# Screening crystals that contain gold for a wanted minimum direct gap

Which of 13 crystals that contain gold has a minimum direct gap of 1.953 eV, within 0.070 eV? The minimum direct gap is calculated with PBE in VASP, one candidate at a time. Structures: relaxed with PBEsol before these calculations.

Already available for all candidates is the mean atomic mass:

| candidate | structure | mean atomic mass (u) |
|---|---|---|
| AuBiO3 | Ama2 | 91 |
| ZnAu2O4 | I4_1/amd | 75 |
| Li3AuS2 | Ibam | 47 |
| Au2O3 | Fdd2 | 88 |
| LiLa4AuO8 | Cmmm | 63 |
| Cu5AuBr6 | P3m1 | 83 |
| AuAsF4 | Cmmm | 58 |
| Nb2AuBiO6 | Pmm2 | 69 |
| Cu5AuI6 | P3m1 | 106 |
| Cu5Au3O4 | C2 | 81 |
| Au2GePbSe4 | I-4 | 124 |
| AuAsO2 | R-3m | 76 |
| Li2AuCl3 | P-3m1 | 53 |

For crystals that contain gold, earlier results link a higher mean atomic mass mostly to a smaller minimum direct gap. The next candidate is picked accordingly.

For Cu5AuI6, tried first, the minimum direct gap comes out at 0.863 eV. Below the target, so a lower mean atomic mass is needed: Nb2AuBiO6, at 69 u, gives 0.866 eV. Too low. Next is Li3AuS2, whose mean atomic mass is lower (47 u). Result: 1.997 eV. This crystal is therefore the answer, found after three runs.